This search concerns 12 crystals that contain tin, of which one with a formation energy within 0.1000 eV/atom of -2.7368 eV/atom is to be found. Each candidate is evaluated separately in VASP with PBEsol.

Known values of the mean atomic mass for all candidates are given in the following table.

```
candidate     structure  mean atomic mass (u)
ZrHfSiSnS8         Pmmm                  56.1
GeSn3C2              Cm                  75.5
Zr2SnPbO6        P4/mmm                  60.4
ZnCu2SnSe2S2         C2                  66.7
Si5Sn2Pb          P-42m                  73.1
ZrTiSn2O6           R3m                  47.3
CaSn2PbSe6       P4/mmm                  95.9
GaSn2          fluorite                 102.4
ZnCdSn2As4          I-4                  89.4
Ge2SnPb3C2          R3m                 113.7
Sc2SnO5            Pnma                  36.1
AgSnAs         P4_2/mmc                 100.5
```

Earlier results for crystals that contain tin show that those with a higher mean atomic mass mostly have a higher formation energy. This is used to guide the choice of candidates. ZrTiSn2O6 was calculated first and yielded -2.4629 eV/atom. As the last result is too high, Sc2SnO5, with a lower mean atomic mass (36.1 u), was calculated next and gave -2.7382 eV/atom. The result lies within the tolerance, and the crystal is taken as the one that was looked for.